Using WC in SIESTA 5.4.2, we look for the pressure that brings the mean nearest-neighbour distance of Hf3Ti3C4 (P3m1) to 2.146 Å, within 0.002 Å. Keep in mind, though, that runs are possible at 0, 4, 8, 12 and 16 GPa and nowhere in between.

Beginning at 0 GPa, the result is 2.156 Å. What we have so far is too high. Physics helps here: pressure usually brings the atoms closer together. Following that, the next setting is 8 GPa, and it gives 2.134 Å. The linear estimate from the last two runs is about 3.6 GPa. We take 4 GPa, as close as we can get, which gives 2.145 Å. So 4 GPa is the setting we were after, with 2.145 Å against a target of 2.146 Å. That took three runs.